**Tuning the lattice parameter a of GaInO3 (C2/m) through the pressure**

To see where the lattice parameter a of GaInO3 (C2/m) comes to 11.200 Å within 0.010 Å, I varied the pressure and calculated each case with PBE in CP2K. The settings available to me are 0, 2, 4, 6 and 8 GPa, and nothing in between.

I began with 4 GPa, which gave 11.289 Å.

The value so far was too high. Since pressure usually shortens the lattice parameters, I knew which side to go to, and the next run at 8 GPa gave 11.173 Å.

The results at 4 GPa and 8 GPa enclose the target, and a run at 6 GPa between them gave 11.233 Å.

I ended without a setting that works. 6 GPa and 8 GPa are adjacent settings whose results bracket 11.200 Å, yet both miss the tolerance. 8 GPa comes closest at 11.173 Å, and interpolating linearly puts the target near 7.1 GPa.